Which of these 16 films that contain selenium has an ionisation energy of 4.5 eV, within 0.1 eV? I calculated the ionisation energy one candidate at a time with PBE+D3(BJ) in GPAW. The geometries used here were relaxed with PBEsol first. Earlier calculations give the band gap of every candidate, listed below.

```
candidate	crystal structure	film	band gap (eV)
Zn3Se2S(100)	Cmc2_1	5.9 Å	2.6
MgHg2SeS2(11-20)	P3m1	8.4 Å	1.3
MgZnSe2(11-20)	R3m	8.2 Å	2.3
Cd4Se3S(10-10)	–	15 Å, S at the surface	1.2
GaAgTeSe(11-20)	P3m1	5.8 Å	1.0
Cd2SeS(11-20)	P3m1	4.2 Å	2.5
Sb4Te5Se(010)	C2/m	4.2 Å	1.2
BeSe(110)	zinc blende	10.9 Å	2.3
Si2SeO3(0001)	–	7 Å, Se at the surface	2.4
GaCuSe2(110)	I-42d	5.9 Å	0.6
MgSe(10-10)	wurtzite	7.3 Å	2.8
BiSb3Te5Se(010)	Cm	8.5 Å	0.8
BeCdSeS(11-20)	R3m	5.8 Å	2.3
ZnHgSe2(11-20)	P3m1	8.3 Å	1.3
Se2C5O8(0001)	–	8 Å, Se at the surface	1.5
ZnCdSe2(11-20)	R3m	10.3 Å	1.5
```

Guide for the choice: in earlier results for films that contain selenium, those with a larger band gap mostly also have a higher ionisation energy.

I started with ZnHgSe2(11-20), which gives an ionisation energy of 5.6 eV. That's too high, so next is a crystal with a smaller band gap: BiSb3Te5Se(010), at 0.8 eV. It gives 4.5 eV. That is the one. Finished after two runs.